Search among films with (010) faces for a target electron affinity

Which of 8 films with (010) faces has an electron affinity of 4.15 eV, within 0.10 eV? The electron affinity is calculated with PBEsol in GPAW, one candidate at a time. For each candidate, the band gap from earlier calculations is:

| candidate | crystal structure | film | band gap (eV) |
|---|---|---|---|
| Sc2TiSiO7(010) | Cm | 13.0 Å | 3.813 |
| CsBaI3(010) | Pnma | 5.2 Å | 4.108 |
| MnCd2S3(010) | Imm2 | 6.0 Å | 0.719 |
| MgCd2Te3(010) | Imm2 | 20.6 Å | 1.457 |
| Ag2Se(010) | Cmcm | 11.6 Å | 0.721 |
| ZnBe2CdTe3Se(010) | Cm | 6.2 Å | 1.527 |
| RuP2(010) | Pnnm | 11.7 Å | 0.413 |
| HfSnO4(010) | Cmmm | 13.7 Å | 1.782 |

Among films with (010) faces, those with a larger band gap have mostly had a smaller electron affinity in earlier results, and the search uses this.

Starting with Ag2Se(010) gives an electron affinity of 4.41 eV. The value lies above the target, so MgCd2Te3(010) is chosen for its larger band gap, 1.457 eV. It yields 4.08 eV. This is within the tolerance, and the search stops at this crystal after two runs.